A target volume per atom among crystals of space group P6mm

We're looking through 16 crystals of space group P6mm for a volume per atom of 5.783 Å³, with a tolerance of 1.000 Å³. The volume per atom of each candidate is calculated with PBE in the unnamed code as we go. For every candidate, we already know the mean atomic mass, listed here:

| candidate | mean atomic mass (u) |
|---|---|
| Sc2AlN2 | 29 |
| HfNbSe4 | 98 |
| Ge | 73 |
| TeS2F2 | 46 |
| Pt2SnSe3 | 124 |
| Si4F | 26 |
| Mo3H | 72 |
| In2SnTe2 | 121 |
| BeH2 | 4 |
| In3PS3 | 67 |
| RbP2O5 | 28 |
| Ga3InAsP | 72 |
| BaTl4S4 | 120 |
| HfGa2As2 | 94 |
| SnSe2 | 92 |
| CaTeI3 | 110 |

We can lean on earlier results here. For crystals of space group P6mm, a higher mean atomic mass mostly comes with a larger volume per atom.

The first candidate is BaTl4S4, and it gives 38.925 Å³.

The result exceeds the target, and the search turns to a lower mean atomic mass. The choice is BeH2, at 4 u, which yields 5.188 Å³.

So this is the crystal we were looking for.